The aim is to find, among 9 crystals that contain beryllium, one with a minimum direct gap of 5.3 eV to within 0.2 eV. I compute the minimum direct gap for one candidate at a time using PBEsol in GPAW 26.7.0.

I use the known mean atomic mass of the candidates, given below, to guide the search.

```
candidate	structure	mean atomic mass (u)
Zn2BeHg3Te6	Cm	126
ZnBe2H6	C222	10
ZnBeS2	P6_3mc	35
Zn3BeTe4	P3m1	89
Ca2BeF6	Immm	23
LiBePS4	I-4	25
Ca2BeN2	I4/mmm	23
BeSiN2	Pca2_1	16
K2Be2AsP	P-6m2	34
```

For crystals that contain beryllium, earlier results indicate that the minimum direct gap is mostly smaller where the mean atomic mass is higher. This guides my choice.

For the first candidate, BeSiN2, the calculation gives 4.4 eV. Too low. A crystal with a lower mean atomic mass comes next, namely ZnBe2H6 at 10 u, which gives 5.3 eV. This crystal is the one sought, as its value is close enough to 5.3 eV to meet the tolerance.